To find the share of Ti replaced by Hf at which TiO2 (P4_2/mnm) had a lattice parameter a of 4.811 Å, within 0.010 Å, a series of CHGNet 0.3.0 calculations was run in the chgnet package. Runs could be performed only at 0, 25, 50, 75 and 100 %.

The first run, at 0 %, gave 4.650 Å. At the outermost setting the value was too low. This left the settings on one side only, and of these 25 % was taken next. It gave 4.700 Å. A straight line through the last two runs reached the target at about 81 %. The nearest available setting was 75 %, which gave 4.815 Å. This met the target: at 75 %, the result was 4.815 Å.